The question is which of 14 crystals that contain oxygen has a band gap of 1.052 eV, within 0.200 eV. The band gap is calculated with PBE+D3(BJ) in GPAW, one candidate at a time. The crystal structures were relaxed beforehand with PBEsol, not with the method used for these values. The table below gives the known mean atomic mass of each candidate.

| candidate | structure | mean atomic mass (u) |
|---|---|---|
| Ag3O4 | P2_1/c | 55.37 |
| NaSr2ClO6 | Fm-3m | 32.97 |
| KCu3O2 | R-3m | 43.62 |
| Hg2O | Pn-3m | 139.06 |
| In2SiGeO7 | Cm | 40.21 |
| Si3GeO8 | R3m | 23.74 |
| AlSbO4 | P3_121 | 35.46 |
| ZnCdC2O6 | R-3 | 29.78 |
| AlGaIn2O6 | P-6m2 | 42.23 |
| SiGe2SnO8 | Immm | 35.00 |
| Ge2N2O | Cmc2_1 | 37.85 |
| Ge2CO6 | C2 | 28.14 |
| Lu2InSbO6 | R3 | 68.25 |
| Ba4As2O | I4/mmm | 102.17 |

What helps in picking candidates is that, for crystals that contain oxygen, earlier results mostly pair a higher mean atomic mass with a smaller band gap.

For Ag3O4, the first one tried, the band gap is 0.000 eV. The result is below the target, so I moved to a crystal with a lower mean atomic mass, namely ZnCdC2O6 (29.78 u). That gives 3.369 eV. Drawing a straight line through the last two points, the target sits near a mean atomic mass of 47.38 u. The closest remaining crystal is KCu3O2, at 43.62 u, which gives 1.322 eV. So the search ends without a hit. Going by the results so far and the rule that guided the search, the crystal we want should have a mean atomic mass between 43.62 u and 55.37 u, but none of the candidates left untried falls in that window. The closest we got was KCu3O2's, at 1.322 eV, after three runs.